At which biaxial strain in the (0001) plane does the band gap of Sb2TeSeS (R3m) come to 0.57 eV, within 0.01 eV? This question is addressed by PBE+D3(BJ) calculations performed with Quantum ESPRESSO. No settings other than -0.75, 0, +0.75 and +1.5 % were included in the calculations.

A first run is performed at 0 % and gives 0.50 eV. This falls short of the target, and a single run does not indicate the direction of change, so a second run is performed at +1.5 %, giving 0.34 eV.

A straight line through the last two runs reaches the target at approximately −0.66 %. The nearest available setting, −0.75 %, gives 0.57 eV. The target is reproduced within the tolerance, and the search terminates at this point.